# Locating the biaxial strain in the (001) plane at which ZrPtSi2 (Pmn2_1) attains a given mean nearest-neighbour distance

The biaxial strain in the (001) plane at which the mean nearest-neighbour distance of ZrPtSi2 (Pmn2_1) attains 2.607 Å, within 0.003 Å, was located by means of MACE-MPA-0 calculations in MACE. Runs are available at -1.2, 0, +1.2 and +2.4 % and at no other settings.

We began at 0 %, which yielded 2.580 Å.

The current result was too low, and given that stretching a crystal usually moves its atoms apart, the appropriate next setting was +1.2 %. This run returned 2.598 Å.

Since the step did not go far enough, the next point was taken beyond it, at +2.4 %, giving 2.609 Å.

With this value inside the tolerance, the search was concluded.